The question is which strain along [001] under uniaxial stress gives BeS (zinc blende) a volume per atom of 14.38 Å³, within 0.01 Å³. It was answered by calculations with MACE-MPA-0 in MACE. Bear in mind that we can only look at -1.5, -0.75, 0, +0.75 and +1.5 %, since those are the settings for which runs can be done here.

The first run, at +1.5 %, gives 14.42 Å³.

The value so far is too high. Since stretching a crystal usually gives it more volume, the next setting to try is +0.75 %, which gives 14.39 Å³. This is within the tolerance of the target, so the search stops here after two runs.